## A screen of zinc vacancies for a chosen defect formation energy

Which of 9 zinc vacancies has a defect formation energy of 2.595 eV, within 0.100 eV? The defect formation energy is calculated for one candidate at a time with r2SCAN in VASP. The outward shift of the neighbours of each candidate is known from earlier calculations and is listed in the following table.

\begin{tabular}{lrrr}
\hline
candidate & crystal structure & defect & mean outward shift of neighbours (Å) \\
\hline
Zn3Cd3SeS5 & Cm & Zn vacancy (site 1 of 3), cell of 23 atoms & 0.06 \\
Zn2In2S5 & – & Zn vacancy (site 2 of 2), sheet, cell of 35 atoms & -0.08 \\
ZnS & P6\_3mc & Zn vacancy (site 2 of 4), cell of 47 atoms & -0.05 \\
Ba2ZnMoO6 & Fm-3m & Zn vacancy, cell of 39 atoms & 0.06 \\
ZnAl2S4 & spinel & Zn vacancy, cell of 27 atoms & 0.03 \\
Mg3ZnO4 & Pm-3m & Zn vacancy, cell of 31 atoms & 0.14 \\
ZnCdSe2 & R3m & Zn vacancy, cell of 27 atoms & -0.03 \\
Zn2Ni3O8 & P6\_3mc & Zn vacancy (6-fold site), cell of 25 atoms & 0.07 \\
Zn2TeSe & R3m & Zn vacancy (next to 3 Se and 1 Te), cell of 27 atoms & -0.05 \\
\hline
\end{tabular}

For zinc vacancies, earlier results indicate that the defect formation energy is mostly higher when the outward shift of the neighbours is larger. The search makes use of this.

1. The first candidate is the Zn vacancy in Zn2In2S5, with a defect formation energy of 1.073 eV.
2. Because this is too low, the search moves to the Zn vacancy in ZnCdSe2, a crystal with a larger outward shift of the neighbours of −0.03 Å. Its result is 3.691 eV.
3. The value exceeds the target, so we turn to a smaller outward shift of the neighbours and calculate the Zn vacancy in ZnS (−0.05 Å), which yields 2.665 eV.

With this result, the crystal sought has been found, after three runs in total.